**Finding the pressure at which Zr3Ni3Sb4 (I-43d) reaches a target density**

This search varies the pressure for Zr3Ni3Sb4 (I-43d) until its density comes within 0.020 g/cm³ of 8.645 g/cm³. Each run uses PET-OMAD-S in UPET 0.3.1. Runs are possible only at 0, 2.5, 5 and 7.5 GPa.

The first run, at 0 GPa, gives 8.488 g/cm³.

The value so far is too low. Since pressure raises the density, the next run uses 5 GPa. It gives 8.793 g/cm³.

The linear estimate from the last two runs is about 2.6 GPa. We run at 2.5 GPa, the closest available setting, and get 8.646 g/cm³.

The value falls within the tolerance. No further run is needed.